Controlling the volume per atom of GaIn3 (Cmmm) through the pressure

We searched for the pressure that brought the volume per atom of GaIn3 (Cmmm) to 23.20 Å³, within 0.08 Å³, using PBEsol calculations performed with the unnamed plane-wave code. The grid of settings comprised 0, 1, 2, 3 and 4 GPa only.

The search began at 0 GPa, where the value was 23.67 Å³. The value obtained so far was too high. Since pressure lowers the volume per atom, the next run used 2 GPa, which gave 22.78 Å³. A straight line through the last two runs reached the target at about 1.1 GPa. The nearest available setting was 1 GPa, which gave 23.20 Å³. This agreed with the target of 23.20 Å³ within the tolerance, and no more runs were needed after three runs.